Among 10 crystals that contain molybdenum, we look for a volume per atom of 10.352 Å³, within 0.200 Å³. Calculations with PBEsol in Quantum ESPRESSO 7.5 test the candidates one after another.

Each candidate comes with a known mean atomic mass:

| candidate | mean atomic mass (u) |
|---|---|
| HfMo2N3 (P-6m2) | 68.7 |
| ZrHfMo4N6 (C2/m) | 61.5 |
| Ru3Mo5 (C2/m) | 97.9 |
| WMoP3N (Cm) | 64.5 |
| NbMoCN (Pmm2) | 53.7 |
| CoNiMo (P3m1) | 71.2 |
| MoP2 (C2/m) | 52.6 |
| Ti2WMoSe2S2 (P3m1) | 74.7 |
| Nb3Mo5 (C2/m) | 94.8 |
| Ta5Mo3 (P4/mmm) | 149.1 |

A rule from earlier results applies to crystals that contain molybdenum. Those with a higher mean atomic mass mostly have a larger volume per atom. So the mean atomic mass guides the choice.

First up: ZrHfMo4N6, with a volume per atom of 10.593 Å³.

That is too high. So a crystal with a lower mean atomic mass comes next: NbMoCN, whose mean atomic mass is 53.7 u. It gives 10.421 Å³.

The result matches 10.352 Å³ within the tolerance. The search among the crystals stops here.